# Tuning the uniaxial stress of PdPtTe4 (P2_1/c) by strain along [001] under uniaxial stress

Problem: for PdPtTe4 (P2_1/c), which strain along [001] under uniaxial stress brings the uniaxial stress to 1.86 GPa within 0.20 GPa? Each trial is an LDA calculation in SIESTA 5.4.2. The search is restricted to -2.4, -1.2, +1.2 and +2.4 %, since no other settings can be run.

A first run at −2.4 % yields −2.14 GPa. Because more stretching needs more tensile stress, a result that is too low calls for +1.2 % next. It gives 0.97 GPa.

By a straight line through the last two runs, the target lies at about +2.2 %. Running +2.4 %, the closest available, yields 1.80 GPa. Within tolerance at +2.4 %, with 1.80 GPa. Total: three runs.